Among 10 crystals that contain sulfur, the question is which has a band gap of 3.126 eV, within 0.090 eV. To answer it, candidates are calculated in turn with HSE06@PBE in GPAW 26.7.0. The crystal structures were relaxed beforehand with PBE, a different method from the one used for the values here. The mean atomic mass of each candidate is already known and is listed in the table below.

| candidate | structure | mean atomic mass (u) |
|---|---|---|
| Zn3HgS4 | P3m1 | 65.6 |
| KNa2PS4 | I-42m | 30.5 |
| Tl3SbS4 | I-43m | 107.9 |
| Sr3Se2S | P-6m2 | 75.5 |
| Li2ZnSnS4 | I-4 | 40.8 |
| PtSiS | P2_13 | 85.1 |
| Bi2SO2 | I4/mmm | 96.4 |
| Zn4SeS3 | P3m1 | 54.6 |
| Li2CdSiS4 | I-4 | 35.3 |
| CdHgS2 | R3m | 94.3 |

Earlier data on crystals that contain sulfur show a tendency that helps here. Those with a higher mean atomic mass mostly have a smaller band gap, and the next candidate is chosen accordingly. The first calculation, for KNa2PS4, gives a band gap of 3.771 eV. Because this is too high, we try Zn4SeS3, which has a higher mean atomic mass (54.6 u), and obtain 2.483 eV. Joining the last two results by a straight line, the target falls at a mean atomic mass of roughly 42.6 u. Among those left, Li2ZnSnS4 with 40.8 u is nearest, and its result is 3.154 eV. With this result the search is complete, and this is the crystal that was looked for.